## Finding the biaxial strain in the (11-20) plane that gives Ti2SiGe (P-6m2) a chosen in-plane stress

This section looks for the biaxial strain in the (11-20) plane that gives Ti2SiGe (P-6m2) an in-plane stress of 1.143 GPa, allowing a tolerance of 0.200 GPa. The calculations were carried out with PBEsol in VASP 6.6.1. In practice, runs were possible at the following settings and no others: -2, -1, +1 and +2 %.

A first run was made at -1 %, and the result is -1.213 GPa. It is known that more stretching needs more tensile stress. As the result up to this point was too low, this pointed towards +2 %, which gave 2.499 GPa.

A straight line through the last two runs reaches the target at about +0.9 %. The nearest available setting is +1 %, which gives 1.041 GPa. This lies close enough to the target of 1.143 GPa, and the search was therefore stopped after three runs.